Among 13 films with (001) faces that contain oxygen, I looked for one with an ionisation energy of 6.5 eV to within 0.2 eV. The calculations were done with PBE in Quantum ESPRESSO, one candidate at a time. From earlier calculations, the mean nearest-neighbour distance of each candidate is already known. Here they are:

| candidate | crystal structure | film | mean nearest-neighbour distance (Å) |
|---|---|---|---|
| TaNO(001) | C2/m | 6.4 Å | 1.9408 |
| BiAsO4(001) | I4_1/a | 8.9 Å | 1.8531 |
| Ba2TiO4(001) | I4/mmm | 20.2 Å | 2.2212 |
| La4Y2O9(001) | C2/m | 8.8 Å | 2.2995 |
| ScNbO4(001) | I4_1/a | 5.3 Å | 1.9152 |
| SrCuO2(001) | Cmcm | 8.0 Å | 2.0368 |
| MgGeO3(001) | C2/c | 5.1 Å | 1.8012 |
| LuScO3(001) | C2/m | 5.9 Å | 2.0862 |
| NaLuO2(001) | I4_1/amd | 7.5 Å | 2.1847 |
| TiO2(001) | rutile | 7.4 Å | 1.8789 |
| CaWO4(001) | I4_1/a | 5.8 Å | 1.8897 |
| ZnWO4(001) | P2/c | 5.0 Å | 1.8159 |
| SiO2(001) | P4_12_12 | 10.7 Å | 1.6004 |

What helps here is that, for films with (001) faces that contain oxygen, earlier results show a larger mean nearest-neighbour distance mostly going with a lower ionisation energy. I picked candidates on that basis.

First came La4Y2O9(001). Its ionisation energy came out at 4.9 eV. Since the result is below the target, I moved to a smaller mean nearest-neighbour distance and took LuScO3(001) (2.0862 Å), which gave 6.0 eV. The linear estimate from the last two results is a mean nearest-neighbour distance of about 1.9892 Å. The remaining candidate nearest to that is SrCuO2(001), at 2.0368 Å, and it gave 3.9 eV. The result for SrCuO2(001) did not follow the rule of thumb and moved away from the target. The mean nearest-neighbour distance is clearly not the only thing that matters, so I kept going. Since the result is below the target, I moved to a smaller mean nearest-neighbour distance and took MgGeO3(001) (1.8012 Å), which gave 6.4 eV. Since that is close enough to 6.5 eV, this crystal is the one the search was meant to find, and the search ends after four runs.